The task is to find the strain along [110] under uniaxial stress at which YInN2 (P4/mmm) has a transverse strain of 0.237 %, give or take 0.050 %. We use PBE in VASP and try one setting after another. Only -2, -1, +1 and +2 % are available as settings for the runs, and any answer must be chosen from among them.

To get started, we calculate at -2 % and obtain 0.547 %. Because the current value is too high, we need to push it the other way. Here a basic physical fact helps: a crystal that is stretched in one direction usually shrinks across it. Following it, we choose +1 % and obtain -0.252 %. From a linear estimate based on the latest two runs, the target should be reached at about -0.8 %. We choose -1 % as the nearest setting and obtain 0.266 %. This is close enough to 0.237 % to count as a match, so no further runs are needed. In total we made three runs.